The aim is the biaxial strain in the (0001) plane at which Sc2AlIn2N5 (R3m) has a minimum direct gap of 1.653 eV (tolerance 0.010 eV). Runs were done with PBE in CP2K. Structures were not relaxed at this level but taken from a PBEsol relaxation. Only -0.8, 0, +0.8 and +1.6 % can be run, and nothing in between.

I began at +1.6 % and got 1.675 eV. Too high at the extreme setting means the remaining settings are all on one side. The next run uses 0 % and returns 1.574 eV.

Between 0 % and +1.6 % the value crosses the target, so +0.8 % comes next. It gives 1.627 eV. The target of 1.653 eV falls between the results for +0.8 % and +1.6 %, which are adjacent settings, and both miss it by more than the tolerance. Best available: +1.6 %, giving 1.675 eV. A straight line between the two reaches the target near +1.23 %.